# Locating a crystal with a set Debye temperature among crystals of three elements

Of 13 crystals of three elements, which reaches a Debye temperature of 361 K, within 30 K? Calculations with GFN1-xTB in tblite answer this, one candidate at a time. Known mean atomic mass of the candidates:

```
candidate	structure	mean atomic mass (u)
Si4PbC5	Cm	38.0
B6PN5	P31m	13.8
Ti5CN4	C2/m	30.7
HfW3Se8	P1	113.5
Ga5As4N	Imm2	66.2
B8P7N	P3m1	19.8
Si8GeSn	R3m	41.6
Si2CN4	P2_1/m	17.7
Si9Ge2Sn	Fmm2	43.1
B5As2N3	Imm2	24.6
B4SbP3	Amm2	32.2
AlGa4As5	R3m	68.0
Al4As3P	P-4m2	45.5
```

Earlier results for crystals of three elements show that a higher mean atomic mass mostly goes with a lower Debye temperature. This guides the choice of candidates. AlGa4As5 is calculated first and gives 286 K. The value falls short of the target, so the next candidate has a lower mean atomic mass. Al4As3P, at 45.5 u, gives 351 K. This is within the tolerance, and the search stops at this crystal after two runs.